Exercise: the pressure that gives PtIrRuMo3 (Amm2) a chosen change in volume per atom

Exercise: at which pressure does the change in volume per atom of PtIrRuMo3 (Amm2) reach -2.9 %, within 0.2 %? Calculations with PET-OMAD-S in UPET 0.3.1 answer this. Runs are possible only at 4, 8, 12 and 16 GPa.

Start at 12 GPa: the result is -4.3 %. Too low. A single run does not tell the direction, so we try 4 GPa as well and get -1.5 %.

By a straight line through the last two runs, the target lies at about 8.0 GPa. Running 8 GPa, the closest available, yields -3.0 %. This matches -2.9 % within the tolerance, which ends the search.